Which of 9 crystals that contain silver has an electron mean free path at 300 K of 8.32 nm (tolerance 0.60 nm)? Candidates are evaluated sequentially with PBEsol in the unnamed plane-wave code.

For each candidate, the Drude plasma energy is available from earlier calculations and is given in the table below.

<table>
<tr><th>candidate</th><th>structure</th><th>Drude plasma energy (eV)</th></tr>
<tr><td>Ag2F</td><td>CdI2 type</td><td>4.706</td></tr>
<tr><td>TiCoAg2</td><td>P4mm</td><td>4.016</td></tr>
<tr><td>In2Ag</td><td>P4/mmm</td><td>7.354</td></tr>
<tr><td>Al3NiAgIr</td><td>P4mm</td><td>5.372</td></tr>
<tr><td>Ag2O</td><td>CdI2 type</td><td>4.838</td></tr>
<tr><td>In2Ni3Ag</td><td>P-6m2</td><td>4.106</td></tr>
<tr><td>LuAg</td><td>CsCl type</td><td>5.340</td></tr>
<tr><td>TiAg</td><td>P-3m1</td><td>2.966</td></tr>
<tr><td>CdAg2Au</td><td>P-3m1</td><td>7.836</td></tr>
</table>

For crystals that contain silver, a longer electron mean free path at 300 K is mostly found together with a higher Drude plasma energy, according to earlier results. Candidates are chosen accordingly. The search starts with CdAg2Au: 27.62 nm. Since the result is too high, the next candidate has a lower Drude plasma energy. In2Ni3Ag, with 4.106 eV, gives 11.46 nm. The last two points, taken as linear, give a Drude plasma energy of about 3.381 eV for the target. The nearest remaining candidate, TiAg with 2.966 eV, gives 2.24 nm. A linear estimate in Drude plasma energy gives about 3.718 eV. The best match left is TiCoAg2 (4.016 eV), with 4.47 nm. The search ends without a match. Based on the results so far and the rule guiding the search, the sought crystal should have a Drude plasma energy between 4.016 eV and 4.106 eV, but none of the untried candidates falls in this range. The closest result is that of In2Ni3Ag, with 11.46 nm.